Which of 16 crystals that contain cobalt has a mean nearest-neighbour distance of 1.8468 Å, within 0.0100 Å? The mean nearest-neighbour distance is calculated with PBE in Quantum ESPRESSO, one candidate at a time. The mean atomic mass of each candidate is already known and is listed in the table below.

```
candidate,structure,mean atomic mass (u)
CoCu2Au,F-43m,95.7
TaCo2Cu,P4/mmm,90.6
Fe2CoPt,P2/m,91.4
MnCo,C2/m,56.9
Co3Ag3Au2Sn4,P2/m,114.1
CoAg,Cmmm,83.4
CoCu,C2/m,61.2
Co2NiRh,P3m1,69.9
FeCo2,CdI2 type,57.9
CoBC,P-6m2,27.3
FeCo2Pt2,I4/mmm,112.8
CoNiSi,P3m1,48.6
V6CoNi,Pm-3,52.9
Fe3CoNi2Sn6,Cmmm,88.0
CaCo2Ge2,I4/mmm,60.6
Co2Ge,Pnma,63.5
```

To choose among the candidates, we use what earlier results for crystals that contain cobalt show: a higher mean atomic mass mostly comes with a larger mean nearest-neighbour distance.

We begin with CaCo2Ge2. Its mean nearest-neighbour distance comes out as 2.4894 Å. That is too high, so the next candidate has a lower mean atomic mass: CoNiSi, with 48.6 u. It gives 2.3275 Å. The value is too high. A lower mean atomic mass should help, so CoBC (27.3 u) is next. Its result is 1.8485 Å. This crystal is the one that was looked for, so the search ends here.